# Screening crystals that contain sodium by maximum zone-centre phonon frequency without LO shift

I am looking for a crystal among 12 crystals that contain sodium whose maximum zone-centre phonon frequency without LO shift is 484.9 cm⁻¹, within 30.0 cm⁻¹. Each candidate is calculated in turn with PET-OMat-S in UPET 0.3.1. For each candidate, the table below lists the mean nearest-neighbour distance from earlier calculations.

```
candidate,mean nearest-neighbour distance (Å)
NaVZnO4 (Cmcm),1.849
Na3As (Fm-3m),3.111
NaBiTe2 (P3m1),2.975
NaGdInHg (P4/nmm),3.216
NaIn (Fd-3m),3.243
BaNa2Si4 (Ima2),2.715
Na2Al2SiGe (P4mm),2.775
Na2Cd2TeC (Pmm2),2.575
NaSb (P4/mmm),3.306
Na2Zn2SeC (P4mm),2.466
NaNO3 (R-3c),1.503
Na2PdGeO4 (P-3m1),2.122
```

Among crystals that contain sodium, the mean nearest-neighbour distance and the maximum zone-centre phonon frequency without LO shift have mostly moved in opposite directions in earlier results: where the mean nearest-neighbour distance is larger, the maximum zone-centre phonon frequency without LO shift is usually lower. The search uses this as a guide.

The calculation for NaNO3, the first candidate, gives 1371.9 cm⁻¹. That is too high, so the next candidate should have a larger mean nearest-neighbour distance: Na2Al2SiGe, with 2.775 Å. It gives 350.7 cm⁻¹. The last two results, on a straight line, call for a mean nearest-neighbour distance near 2.608 Å. Na2Cd2TeC comes closest with 2.575 Å and gives 572.2 cm⁻¹. A linear estimate from the last two results gives a mean nearest-neighbour distance of about 2.654 Å. The closest remaining candidate is BaNa2Si4 (2.715 Å). Its result is 486.7 cm⁻¹. So this is the crystal that fits the target of 484.9 cm⁻¹. The search ends after four runs.